## Among crystals of three elements, a crystal with the wanted volume per atom

Among 11 crystals of three elements, we look for one whose volume per atom comes to 27.04 Å³, with a tolerance of 0.70 Å³. We compute the volume per atom candidate by candidate, using PBE in the unnamed code. The table below lists the known mean atomic mass of each candidate.

```
candidate,mean atomic mass (u)
Al2MoN3 (P6/mmm),32.0
Ta2Bi2O (I4/mmm),159.2
BaMg2B2 (Fmmm),41.5
Zn2Ga2O3 (P3m1),45.5
Ca2SnN (P4/mmm),53.2
Cd4SnO2 (P-3m1),85.8
Lu2Si3P (P4/mmm),77.5
NaLiB2 (P-6m2),12.9
K3SBr (Pm-3m),45.9
Be2CdTe3 (I-4m2),85.5
Zr6RuGe (P4/mmm),90.1
```

Earlier results show a trend for crystals of three elements. When their mean atomic mass is higher, their volume per atom is mostly larger as well, so I let this guide the choice.

We begin the search with Al2MoN3. Its volume per atom comes out as 16.34 Å³. Since the last value is too low, the next candidate is Lu2Si3P, with a higher mean atomic mass of 77.5 u. We obtain 32.62 Å³. A straight line through the last two results places the target at a mean atomic mass of about 61.9 u. Of the remaining candidates, Ca2SnN comes closest (53.2 u), and it gives 26.72 Å³. The result for Ca2SnN, 26.72 Å³, meets the target, and we stop after three runs.